At which biaxial strain in the (001) plane does the volume per atom of Zn3CdO4 (Cm) reach 12.890 Å³, within 0.010 Å³? Calculations with PBEsol in Quantum ESPRESSO answer this. The runs are limited to 0, +1.2, +2.4 and +3.6 %.

At 0 %, the first run yields 12.787 Å³. The value so far is too low. We know that stretching a crystal usually gives it more volume. This points to +1.2 % as the next setting. It gives 12.892 Å³.

The result lies within the tolerance. No further runs are needed. An interpolation between the runs puts exactly 12.890 Å³ at roughly +1.18 %.